## Finding the biaxial strain in the (001) plane at which BaCo2CN (Fmmm) reaches a target in-plane stress

We determine at what biaxial strain in the (001) plane the in-plane stress of BaCo2CN (Fmmm) comes to -6.93 GPa within a tolerance of 1.00 GPa. The calculations are carried out with PBEsol in VASP. Runs are available at -3, -1.5, +1.5 and +3 % and at no other setting.

The search opens with a run at +3 %, which gives 11.63 GPa.

As the current result is too high and more stretching needs more tensile stress, the search continues on the side this indicates, with -1.5 %. That run gives -7.27 GPa.

This lies within the tolerance around the target of -6.93 GPa, so the search ends here after two runs.

From interpolation between the runs, a value of exactly -6.93 GPa corresponds to a setting of about -1.42 %.